Matching a required band gap within a set of crystals of space group I-42d

This search targets a band gap of 1.55 eV (within 0.10 eV) among 12 crystals of space group I-42d. I calculate candidates one by one with PBE in VASP. The following table lists the mean atomic mass of all candidates, which is known beforehand.

| candidate | mean atomic mass (u) |
|---|---|
| MgHfN2 | 57.70 |
| MgGeP2 | 39.72 |
| TiSn2N4 | 48.76 |
| SiGe2Pb | 95.14 |
| La2CdTe4 | 128.66 |
| LiGaS2 | 35.20 |
| ZnSiSb2 | 84.25 |
| MgHfAs2 | 88.16 |
| SiSe2 | 62.01 |
| Al2BiSb | 96.18 |
| LiGaTe2 | 82.97 |
| MgSiN2 | 20.10 |

For crystals of space group I-42d, earlier results indicate that the band gap is mostly smaller where the mean atomic mass is higher. This guides my choice.

1. TiSn2N4 is calculated first and gives 1.29 eV.
2. The value lies below the target, so I select MgGeP2, with a lower mean atomic mass of 39.72 u. I find 1.49 eV.

This crystal matches the target of 1.55 eV within the tolerance, so it is the one I was looking for. The search took two runs.